### Screening crystals of space group Cm for a chosen effective hole mass

Goal: among 12 crystals of space group Cm, a crystal with an effective hole mass of 0.485 mₑ (within 0.060 mₑ). Each candidate was run singly with SCAN in VASP. The crystal structures had been relaxed with r2SCAN before these calculations. The band gap of each candidate was already known from earlier calculations:

| candidate | band gap (eV) |
|---|---|
| AlIn3B2N6 | 0.966 |
| AlGa2SbAs2 | 0.745 |
| Zr2Si2SO7 | 3.272 |
| AlInB2N4 | 1.287 |
| SiGe4SnC6 | 1.527 |
| Sc3Al3Ga2N8 | 1.918 |
| Zn5HgTe6 | 1.011 |
| ZnHgS2 | 0.756 |
| Sc3Al3In2N8 | 2.268 |
| ScAlN2 | 3.626 |
| Ti2SnPb3O9 | 2.740 |
| Al3BN4 | 4.092 |

For crystals of space group Cm, earlier results showed band gap and effective hole mass rising together: where the band gap was larger, the effective hole mass was mostly larger as well. The candidates were chosen accordingly.

Started with ZnHgS2, which gave 0.290 mₑ.

The last result was below the target. Next was Zn5HgTe6, chosen for its larger band gap of 1.011 eV, and it gave 0.175 mₑ.

For Zn5HgTe6, the result moved away from the target, against the expected trend. The band gap alone did not settle it. The search was continued. To bring the value up toward the target, a larger band gap was tried: SiGe4SnC6, at 1.527 eV, which gave 0.380 mₑ.

The last two results, joined by a straight line, placed the target near a band gap of 1.791 eV. The nearest candidate left, Sc3Al3Ga2N8 at 1.918 eV, was run next and gave 0.480 mₑ.

That matched the target of 0.485 mₑ within the tolerance, and the search among crystals stopped here.